This section searches 12 crystals that contain scandium for one with a density of 9.68 g/cm³, within 0.30 g/cm³, calculating one candidate at a time with PBE+D3(BJ) in VASP. Below, each candidate appears with its known mean atomic mass.

| candidate | structure | mean atomic mass (u) |
|---|---|---|
| ScAg | CsCl type | 76.41 |
| ScF3 | ReO3 type | 25.49 |
| Sc12H | P1 | 41.58 |
| ScAs | rock salt | 59.94 |
| Sc2C | P-3m1 | 33.97 |
| ScRu3 | Cu3Au type | 87.04 |
| ScAl3 | Cu3Au type | 31.48 |
| ScSi2 | P6/mmm | 33.71 |
| ScPt | CsCl type | 120.02 |
| ScSF | P3m1 | 32.00 |
| ScGa3 | Cu3Au type | 63.53 |
| ScS | rock salt | 38.51 |

In earlier results for crystals that contain scandium, those with a higher mean atomic mass were mostly the ones with a higher density. This is used to pick the next candidate.

A first calculation, for ScAl3, yields a density of 3.15 g/cm³. Since the result is too low, the next candidate has a higher mean atomic mass. ScRu3, with 87.04 u, gives 9.83 g/cm³. The target of 9.68 g/cm³ is met within the tolerance by this crystal, and no further candidates are needed.